For BN (P-6m2), we searched for the pressure yielding a minimum direct gap of 5.02 eV within 0.01 eV, with each run calculated at the r2SCAN+rVV10 level in VASP. Runs can be carried out only at 0, 2, 4 and 8 GPa, with no intermediate settings.

Starting at 8 GPa, we obtain 4.89 eV. With the first run placed at one end of the range of settings and its result too low, all remaining candidates lie on a single side. Among them, 2 GPa comes next, and it gives 5.02 eV. The result lies close enough to 5.02 eV to fall within the tolerance, and no further runs are needed.